At which biaxial strain in the (100) plane does the volume per atom of CoNiSi4 (Pmmn) come to 12.834 Å³, within 0.050 Å³? This is determined below with r2SCAN in VASP. The settings considered here are restricted to -3, -1.5, 0, +1.5 and +3 %.

Starting at 0 %, the calculation gives 12.630 Å³. It is known that stretching a crystal usually gives it more volume. With the current value too low, the calculation was therefore repeated at +1.5 %, which yielded 12.854 Å³.

The result is therefore sufficiently close to the target of 12.834 Å³, and no further runs were needed. Exactly 12.834 Å³ is estimated, by interpolation between the runs, to lie at about +1.37 %.